Goal: a volume per atom of 24.98 Å³ ± 0.06 Å³ for Zn3CdTe2S2 (Cmm2), by varying the biaxial strain in the (010) plane. Calculations: r2SCAN, VASP 6.6.1. Only the settings -2, -1, 0, +1 and +2 % are available for runs.

Start at 0 %, which gives 25.27 Å³. The current value is too high. As stretching a crystal usually gives it more volume, −2 % is the setting to try next. It gives 24.67 Å³. A linear estimate puts the target at about −1.0 %, so −1 % is next and gives 24.96 Å³. This lies within the tolerance. Done after three runs.